## Choice of a crystal among germanium vacancies in crystals that contain tin by defect formation energy

The task is to find, among 10 germanium vacancies in crystals that contain tin, one with a defect formation energy of 3.5 eV within 0.3 eV. Candidates are calculated one by one with PET-OMat-S in UPET. Earlier calculations give the outward shift of the neighbours of each candidate:

| candidate | crystal structure | defect | mean outward shift of neighbours (Å) |
|---|---|---|---|
| Si5Ge8Sn3 | Cm | Ge vacancy (site 5 of 8), cell of 31 atoms | -0.520 |
| Si2Ge5Sn | R3m | Ge vacancy (site 2 of 5), cell of 31 atoms | -0.600 |
| Si2Ge3Sn | Cm | Ge vacancy (site 4 of 4), cell of 35 atoms | -0.197 |
| Si8Ge3Sn | P3m1 | Ge vacancy (site 2 of 3), cell of 35 atoms | -0.326 |
| Si6GeSn | R3m | Ge vacancy, cell of 31 atoms | -0.409 |
| HfGe2SnO8 | C222 | Ge vacancy, cell of 35 atoms | 0.201 |
| SiGe7Sn2 | R3m | Ge vacancy (site 6 of 7), cell of 29 atoms | -0.198 |
| GeSnO4 | Pmn2_1 | Ge vacancy, cell of 23 atoms | 0.152 |
| Mg2GeSnO6 | R3 | Ge vacancy, cell of 39 atoms | 0.234 |
| Si7Ge7Sn2 | C2 | Ge vacancy (site 4 of 4), cell of 31 atoms | -0.292 |

For germanium vacancies in crystals that contain tin, earlier results link a larger outward shift of the neighbours to a higher defect formation energy in most cases. The choice of the next candidate follows this trend.

1. The calculation for the Ge vacancy in Si7Ge7Sn2 comes first and yields 2.3 eV.
2. The value is too low. With a larger outward shift of the neighbours of -0.197 Å, the Ge vacancy in Si2Ge3Sn is next and gives 3.3 eV.

This crystal meets the target of 3.5 eV within the tolerance and is the one that was looked for.